Calculations with HSE06 in the unnamed plane-wave code are used to determine the biaxial strain in the (0001) plane at which Zn3HgS4 (P3m1) has a minimum direct gap of 1.903 eV, within 0.004 eV. The crystal structures were relaxed beforehand with r2SCAN. Because the runs were restricted to -2, -1, 0, +1 and +2 %, intermediate settings are not considered here.

At 0 %, the initial calculation yields 1.884 eV. This is below the target, and a single run does not show in which direction to move, so a second run is made at +1 %. It gives 1.904 eV. The result is close enough to the target value of 1.903 eV, so the search ends after two runs. Between the runs, interpolation gives about +0.95 % as the setting for exactly 1.903 eV.